**Al3B5C (Amm2): setting the density by biaxial strain in the (001) plane**

Goal of this search: a density of 3.28 g/cm³ for Al3B5C (Amm2), with a tolerance of 0.02 g/cm³. The setting varied is biaxial strain in the (001) plane. Calculations use PBE in GPAW. For this search, the available settings are -3, -1.5, 0, +1.5 and +3 %. Values in between cannot be calculated.

First try: 0 %. This gives 3.12 g/cm³.

Our value is too low. Because stretching a crystal usually lowers its density, the search moves toward −1.5 %. That run gives 3.20 g/cm³.

Next comes a linear estimate. The last two runs point to about −3.0 %. At −3 %, the closest setting, the result is 3.29 g/cm³.

The result matches 3.28 g/cm³ within the tolerance. We stop here.